Finding a crystal with a chosen volume per atom among crystals of space group P2_1/m

Aim: a crystal among 11 crystals of space group P2_1/m with a volume per atom of 24.56 Å³, within 0.40 Å³. Method: LDA in CP2K 2026.2, one candidate at a time.

I use the known mean atomic mass of each candidate, given in this table:

| candidate | mean atomic mass (u) |
|---|---|
| TiMoTeSe3 | 85 |
| In4O3 | 72 |
| Al4O3 | 22 |
| TiS3 | 36 |
| Ge3P2N2 | 44 |
| Y2O3 | 45 |
| In2SeS | 85 |
| In6Se7 | 96 |
| Ga4O3 | 47 |
| BiP2 | 90 |
| Ti3P2N2 | 33 |

Earlier results for crystals of space group P2_1/m show that those with a higher mean atomic mass mostly have a larger volume per atom. I use this to guide the choice of the next candidate. The first candidate is Al4O3, which gives 11.91 Å³. With the result below the target, I go to a higher mean atomic mass and calculate In6Se7 (96 u). It gives 24.69 Å³. With this crystal the target is met, and I end the search after two runs.